To find the biaxial strain in the (11-20) plane at which GaInAs2 (P3m1) has a density of 5.30 g/cm³ (within 0.01 g/cm³), I ran PET-MAD-S 1.6 calculations in UPET 0.3.1. Only -0.75, 0, +0.75 and +1.5 % are available as settings for the runs.

The first run, at 0 %, gives 5.41 g/cm³.

So far the value is too high. The next setting follows from the fact that stretching a crystal usually lowers its density, which points to +0.75 %. Its result is 5.36 g/cm³.

A linear estimate from the last two points puts the target near +1.65 %. The closest setting that can be run is +1.5 %, and it gives 5.30 g/cm³.

With this result inside the tolerance, the search is complete after three runs.